**The pressure at which LiCl (wurtzite) reaches a target lattice parameter a**

At which pressure does the lattice parameter a of LiCl (wurtzite) come to 3.887 Å, within 0.007 Å? Calculations with PBE in GPAW are used to answer this. Calculations are available only at the following settings: 0, 1, 2, 3 and 4 GPa.

The first setting tried is 4 GPa, and the value there is 3.790 Å. It is known that pressure usually shortens the lattice parameters. With the current value too low, the next run therefore uses 2 GPa and returns 3.851 Å. A linear estimate based on the last two runs gives about 0.8 GPa. Taking the nearest available setting, 1 GPa, the result is 3.889 Å. This value is acceptable, being within the tolerance, and the search concludes with three runs in all.